Change in volume per atom across gold-doped crystals: locating a target value

The candidates are 12 gold-doped crystals, and the target is a change in volume per atom of 2.98 %, within 0.10 %. Calculations with PET-OMat-S in UPET treat them one at a time. Values of the distance to the site's neighbours, known from earlier calculations, are given for each candidate in the table below.

```
candidate   crystal structure                      defect  mean distance to neighbours (Å)
ZnSiO3                    R-3  Au-doped, cell of 40 atoms                           2.1778
MgZnCdO3               P2_1/m  Au-doped, cell of 24 atoms                           2.3990
GaN               zinc blende  Au-doped, cell of 32 atoms                           2.1960
Al2NiCu2Ag               P4mm  Au-doped, cell of 24 atoms                           2.6586
Sr2AgPtAs2              P-6m2  Au-doped, cell of 24 atoms                           2.5527
LiPd2Ge               Heusler  Au-doped, cell of 32 atoms                           2.6714
CoPtO2                   R-3m  Au-doped, cell of 28 atoms                           2.1098
Pt2SiGe                    Pm  Au-doped, cell of 32 atoms                           2.7688
Zn3HgSeS3                P3m1  Au-doped, cell of 32 atoms                           2.5552
In2FeS4                spinel  Au-doped, cell of 28 atoms                           2.4899
MoN                  P6_3/mmc  Au-doped, cell of 32 atoms                           2.3611
ZnCd2SeS2                Imm2  Au-doped, cell of 30 atoms                           2.6446
```

Among gold-doped crystals, a larger distance to the site's neighbours mostly goes with a smaller change in volume per atom, according to earlier results. The search uses this trend to pick the next candidate.

1. For Au-doped Zn3HgSeS3, the first candidate, the result is -1.33 %.
2. The value is too low, which points to a smaller distance to the site's neighbours. The next candidate, Au-doped CoPtO2 at 2.1098 Å, gives 4.93 %.
3. A straight line through the last two results puts the target at a distance to the site's neighbours of about 2.2485 Å. Of the remaining candidates, Au-doped GaN comes nearest with 2.1960 Å and gives 2.23 %.
4. From a linear estimate, the target should correspond to a distance to the site's neighbours of about 2.1721 Å. Next is Au-doped ZnSiO3, whose distance to the site's neighbours of 2.1778 Å is nearest to that, giving 2.97 %.

With this result the crystal sought is found, and no further candidates are examined.